Target: a density of 5.867 g/cm³ (tolerance 0.006 g/cm³) for Sb2Se3 (Pnma), adjusted through the biaxial strain in the (100) plane. Method: MACE-MPA-0+D3(BJ), MACE 0.3.16. The computed settings are restricted to -2.25, -1.5, -0.75 and 0 %.

At 0 %, the first calculation yields 5.829 g/cm³.
Because stretching a crystal usually lowers its density and the present value is too low, setting −0.75 % was taken next. It gave 5.869 g/cm³.
With this result inside the tolerance, the search is complete. It required two runs.